At which biaxial strain in the (110) plane does the mean nearest-neighbour distance of Si3N4 (I-43d) reach 1.7263 Å, within 0.0020 Å? This is determined by calculations with PET-OMAD-S+D3(BJ) in UPET. Calculations can be carried out at -4.5, -3, -1.5 and 0 % and at no other settings.

The first run is made at 0 %. Result: 1.7402 Å. The value so far is too high. Since stretching a crystal usually moves its atoms apart, the next setting was taken on the side this indicates: -1.5 %, which gave 1.7253 Å. The value is within the tolerance, and the search was stopped here, after two runs. The interpolated setting for 1.7263 Å is about -1.40 %.